For SrSe (rock salt), we look for the strain along [001] under uniaxial stress at which the Poisson's ratio equals 0.2379 within a tolerance of 0.0004. The answer is found by running PBEsol calculations in Quantum ESPRESSO 7.5 at several settings. Runs can be carried out at -0.75, 0, +0.75 and +1.5 % and at no other settings.

Starting at 0 %, the value obtained is 0.2354. Because the value falls short of the target and the right direction cannot be told from a single run, a second run is placed at +0.75 %, with the result 0.2325. A straight line through the last two runs reaches the target at about -0.65 %. The nearest available setting is -0.75 %, and the run there gives 0.2381. The result falls within the tolerance around the target 0.2379, which ended the search after three runs.